**Search among films with (100) faces for a specified ionisation energy**

We sought, among 15 films with (100) faces, a crystal with an ionisation energy of 4.7 eV, within 0.1 eV. The ionisation energy was calculated for one candidate at a time with HSE06@PBE in GPAW. The crystal structures had previously been relaxed with PBEsol. Earlier calculations provide the band gap for every candidate. These values are collected in the following table.

```
candidate       crystal structure             film  band gap (eV)
GaInTe5(100)                  I-4           15.9 Å            1.5
Al4GaAs5(100)                Imm2            8.0 Å            1.8
GaIn4P5(100)                 Imm2            4.1 Å            2.4
Ga3AsP2(100)                I-4m2            7.8 Å            1.7
Si3Ge(100)                 Pmn2_1  7.8 Å, H-capped            1.8
Pb2SeS(100)                P4/nmm            6.4 Å            0.9
AlGa2As2P(100)              I-4m2            5.9 Å            0.9
HfGeO4(100)                  Cmmm            9.8 Å            2.4
CdPb3Te4(100)                C2/m            7.3 Å            0.8
Ga3As2P(100)                 Imm2            5.9 Å            0.8
PbBrF(100)                 P4/nmm            4.1 Å            4.4
InAlN2(100)                Pna2_1           14.3 Å            2.1
NaBiS2(100)                  Fdd2            9.9 Å            1.4
AlGaInAs3(100)               Imm2            8.2 Å            1.6
AlIn2N3(100)               Cmc2_1            5.1 Å            1.4
```

Earlier results for films with (100) faces show that those with a larger band gap mostly have a higher ionisation energy, and this trend was used to guide the choice of candidates.

The first calculation, for PbBrF(100), yields an ionisation energy of 7.6 eV. This is too high, so a crystal with a smaller band gap was chosen next: InAlN2(100), with a band gap of 2.1 eV. It gives 6.2 eV. Since the result is too high, a candidate with a smaller band gap was selected, namely Pb2SeS(100) (0.9 eV), which gives 4.8 eV. The search thus ends with this crystal, whose value agrees with the target of 4.7 eV within the tolerance.